The mean nearest-neighbour distance of Mg2Si (antifluorite) depends on the thickness of a film with (111) faces. We look for the thickness of a film with (111) faces at which it equals 2.7212 Å, within 0.0010 Å. All runs use MACE-MPA-0 in MACE. Only the settings 7.3, 11, 14.6 and 18.3 Å are available for the calculations.

Start with a run at 11 Å. This gives 2.7045 Å. The result is below the target. To learn which way the value moves, we run at 18.3 Å. This gives 2.7208 Å. The value matches the target within the tolerance. The search is complete after two runs.